We want the strain along [110] under uniaxial stress at which ZrPtGe (half-Heusler) has a minimum direct gap of 1.616 eV, to within 0.010 eV, and we find it with PW91 calculations in FLEUR. The crystal structures were relaxed beforehand with PBEsol, a different method from the one used for these values. Runs are possible at -3, -2, -1 and 0 %, and at no other settings.

The first run, at 0 %, gives 1.876 eV. The opening run sat at one end of the range of settings, and its value was too high. With only one direction left to explore, we move to −1 %, which produces 1.797 eV. The last two runs, joined by a straight line, reach the target at roughly −3.3 %. So the next run is at −3 %, the nearest setting available, giving 1.619 eV. This meets the target of 1.616 eV within the tolerance, so no further runs are needed. In all, the search took three runs.

All of the runs mentioned so far are collected below, in the order they were done.

| strain (%) | minimum direct gap (eV) |
|---|---|
| 0 | 1.876 |
| −1 | 1.797 |
| −3 | 1.619 |